# Searching among crystals of space group P3m1 for a crystal with a set maximum zone-centre phonon frequency without LO shift

Using PET-OMAD-S in UPET 0.3.1, I calculate the maximum zone-centre phonon frequency without LO shift of 11 crystals of space group P3m1 one at a time until one reaches 329.48 cm⁻¹ within 20.00 cm⁻¹. I list below the known mean nearest-neighbour distance of the candidates, as obtained in earlier calculations.

| candidate | mean nearest-neighbour distance (Å) |
|---|---|
| TiVMoN3 | 2.0686 |
| BeCd2SeS2 | 2.3307 |
| TaNb5CN5 | 2.1650 |
| GaAlP2 | 2.3591 |
| InAgS2 | 2.4457 |
| In6PN5 | 2.1886 |
| ZrTa3Al2C2 | 2.3484 |
| MgHgTe2 | 2.7991 |
| AuPdSnSb | 2.7460 |
| Mg2SeS | 2.4792 |
| Mg3ZnHg2S6 | 2.4343 |

Earlier results for crystals of space group P3m1 show that those with a larger mean nearest-neighbour distance mostly have a smaller value of maximum zone-centre phonon frequency without LO shift. I use this to choose the next candidate. First I calculate MgHgTe2 and get 240.21 cm⁻¹. Below the target. A crystal with a smaller mean nearest-neighbour distance comes next, AuPdSnSb with 2.7460 Å, giving 187.99 cm⁻¹. With AuPdSnSb the result went the wrong way, which shows that the mean nearest-neighbour distance is not the only factor. I carry on. The next candidate, Mg2SeS, has a smaller mean nearest-neighbour distance of 2.4792 Å, chosen because the last result was too low. Its result is 323.95 cm⁻¹. With this crystal the search is complete after three runs.